**Screening argon interstitials by defect formation energy**

Among 16 argon interstitials, I looked for one with a defect formation energy of 6.07 eV, within 0.20 eV, calculating one at a time with r2SCAN in VASP. From calculations done before, the maximum shift of a host atom of each candidate is as follows:

| candidate | crystal structure | defect | max. shift of a host atom (Å) |
|---|---|---|---|
| Cd3TeSeS | P3m1 | Ar interstitial, cell of 25 atoms | 0.2 |
| LaNbO4 | I4_1/a | Ar interstitial, cell of 25 atoms | 0.6 |
| SrGa2Se4 | Cccm | Ar interstitial, cell of 29 atoms | 0.1 |
| AlIn3N4 | Pm | Ar interstitial, cell of 33 atoms | 1.6 |
| AlInP2 | P-4m2 | Ar interstitial, cell of 33 atoms | 0.2 |
| AlIn4As4P | Cm | Ar interstitial, cell of 31 atoms | 0.2 |
| YSc2InN4 | Pmmm | Ar interstitial, cell of 33 atoms | 0.6 |
| AlIn2P3 | P3m1 | Ar interstitial, cell of 25 atoms | 1.5 |
| KMgBi | P4/nmm | Ar interstitial, cell of 25 atoms | 0.2 |
| La3AgSiS7 | P6_3 | Ar interstitial, cell of 25 atoms | 0.9 |
| Mg2Sc | P6_3/mmc | Ar interstitial, cell of 25 atoms | 0.4 |
| WO3 | ReO3 type | Ar interstitial, cell of 33 atoms | 0.1 |
| InAs | wurtzite | Ar interstitial, cell of 37 atoms | 0.2 |
| Si5GeN8 | Pm | Ar interstitial, cell of 29 atoms | 0.2 |
| GaSb | zinc blende | Ar interstitial, cell of 33 atoms | 0.2 |
| Ge | Ia-3 | Ar interstitial, cell of 33 atoms | 1.5 |

Among argon interstitials, a larger maximum shift of a host atom has mostly gone with a higher defect formation energy in earlier results. That steered which candidate I picked next.

The first candidate was the Ar interstitial in AlInP2, and its defect formation energy came out as 5.02 eV.

Too low, so I picked the Ar interstitial in LaNbO4, whose maximum shift of a host atom of 0.6 Å is larger. Its result was 4.91 eV.

Against the rule of thumb, the Ar interstitial in LaNbO4 took the result further from the target, which shows that the maximum shift of a host atom isn't all that matters. To bring the value up, I chose the Ar interstitial in La3AgSiS7, with a larger maximum shift of a host atom of 0.9 Å, and it gave 3.02 eV.

For the Ar interstitial in La3AgSiS7 the result went the opposite way from what the maximum shift of a host atom suggested, so the maximum shift of a host atom is not the only factor. Since the result was too low, I moved to a crystal with a larger maximum shift of a host atom, the Ar interstitial in AlIn3N4 (1.6 Å), and got 6.05 eV.

Since this is within the tolerance, this crystal is the answer, found after four runs.